## Searching among films with (0001) faces for a given ionisation energy

Our goal is a crystal with an ionisation energy of 8.36 eV, within 0.09 eV, among 8 films with (0001) faces. With PBEsol in Quantum ESPRESSO 7.5, we calculate one candidate at a time until we find one.

The table below lists the band gap of every candidate, taken from earlier calculations.

```
candidate	crystal structure	film	band gap (eV)
B6As(0001)	R-3m	7.9 Å	1.30
TlMo3Te3(0001)	P6_3/m	9.1 Å	0.18
CdSnO3(0001)	R-3	10.0 Å	1.65
SiO2(0001)	P3_221	12.7 Å	3.78
Si5S2O8(0001)	–	9 Å, S at the surface	2.89
MgSnO3(0001)	R-3	4.7 Å	3.15
GaP(0001)	R-3m	6.4 Å	1.90
GaInO3(0001)	R-3	9.4 Å	1.91
```

Earlier results for films with (0001) faces show that those with a larger band gap mostly have a higher ionisation energy, and we use this to guide the choice of candidates.

We start with CdSnO3(0001), whose ionisation energy comes out as 6.44 eV.

Too low. A crystal with a larger band gap should bring us closer, so we try MgSnO3(0001) with 3.15 eV, which gives 5.63 eV.

The rule of thumb fails for MgSnO3(0001), whose result lies further from the target than before. The band gap alone does not settle the matter, and we carry on. Because the value is below the target, we look for a larger band gap and take SiO2(0001) (3.78 eV). Its result is 8.36 eV.

At 8.36 eV, the result for SiO2(0001) meets the target of 8.36 eV, and the search is complete after three runs.